**Finding the strain along [0001] under uniaxial stress at which ZrSn3S8 (R-3m) reaches a target band gap**

The target for ZrSn3S8 (R-3m) is a band gap of 0.45 eV, within 0.01 eV. The setting to find is the strain along [0001] under uniaxial stress, and PBEsol calculations in GPAW are used for it. The choice is limited to 0, +1.2, +2.4 and +3.6 %. Settings in between can't be run.

The search begins at +1.2 %, with a result of 0.52 eV.

That is too high. One run alone does not tell which way to go, so the next is at +3.6 %. It gives 0.45 eV. That matches 0.45 eV within the tolerance, so no more runs are needed.